**Searching crystals that contain antimony for a chosen elastic constant C12**

The goal here is to find, among 12 crystals that contain antimony, a crystal with an elastic constant C12 of 47 GPa, within 1 GPa. Each candidate is calculated separately with LDA in GPAW 26.7.0. The volume per atom of each candidate is known from earlier calculations and is listed below.

| candidate | structure | volume per atom (Å³) |
|---|---|---|
| Al3SbP2 | P3m1 | 22.6 |
| BaCa2Sb2 | P-3m1 | 36.3 |
| In4SbP3 | I-42m | 26.6 |
| Al3GaSb4 | P-4m2 | 28.2 |
| Al4SbAs2P | P-42m | 23.2 |
| Ga4SbAs2P | P-42m | 23.0 |
| GaInSb2 | P-4m2 | 30.3 |
| AlGaSbAs | P3m1 | 25.0 |
| AlSb | zinc blende | 28.4 |
| In4SbAs2P | P-42m | 28.0 |
| Al2SbAs | P-4m2 | 25.3 |
| Al3SbAs2 | I-4m2 | 24.3 |

In earlier results for crystals that contain antimony, the volume per atom and the elastic constant C12 mostly move in opposite directions, so a larger volume per atom points to a lower elastic constant C12. This guides the choice.

A first calculation for Al2SbAs gives 27 GPa.

That is too low. Moving to a smaller volume per atom, we take Al3SbP2, whose volume per atom is 22.6 Å³. Its result is 48 GPa.

Since this is close enough to 47 GPa, we have found the crystal and stop here after two runs.